**How to tune the transverse strain of ScAlGa2O6 (R3) through the strain along [11-20] under uniaxial stress**

At which strain along [11-20] under uniaxial stress does the transverse strain of ScAlGa2O6 (R3) reach −0.285 %? We allow a tolerance of 0.030 % and find the answer with PBE calculations in VASP. The settings available to us are limited to -1, -0.5, +0.5 and +1 %, so the search has to stay within these values.

To start, we run the calculation at −0.5 %. It gives 0.184 %. At this point the result is too high. Here a basic fact helps us: a crystal that is stretched in one direction usually shrinks across it. Following it, we choose +1 % for the next run and obtain −0.282 %. Because this is within the tolerance, the search is finished after two runs.